**Finding a crystal with a chosen band gap among crystals of space group P1**

Our search covers 12 crystals of space group P1. The target is a band gap of 4.21 eV with a tolerance of 0.20 eV. Each step is one calculation with r2SCAN in VASP 6.6.1. Before these calculations, each structure had been relaxed with PBEsol.

Each candidate comes with a known mean atomic mass, as listed here.

| candidate | mean atomic mass (u) |
|---|---|
| Sc2TaNbO8 | 41 |
| Ga12BiSb2As3P6 | 71 |
| Al12BiSb2As3P6 | 49 |
| Y2TaNbO8 | 48 |
| K3NaH4S4 | 23 |
| ZrHfTi2O8 | 41 |
| K2Li8TaNbO10 | 26 |
| ScAl6GaN8 | 24 |
| Pd4TeSeS6 | 69 |
| ScInSiGeO7 | 34 |
| In12BiSb2As3P6 | 93 |
| GeCO4 | 25 |

A trend from earlier results guides the choice. Among crystals of space group P1, those whose mean atomic mass is higher mostly have a band gap that is smaller.

1. Our first calculation is for ZrHfTi2O8. The band gap is 3.28 eV.
2. We are below the target, so the next crystal should have a lower mean atomic mass. K2Li8TaNbO10 fits, with 26 u, and gives 4.54 eV.
3. A straight line through the last two results puts the target at a mean atomic mass of about 30 u. Of the crystals left, ScInSiGeO7 comes nearest, with 34 u. It gives 4.02 eV.

This crystal meets the target of 4.21 eV. The search took three runs.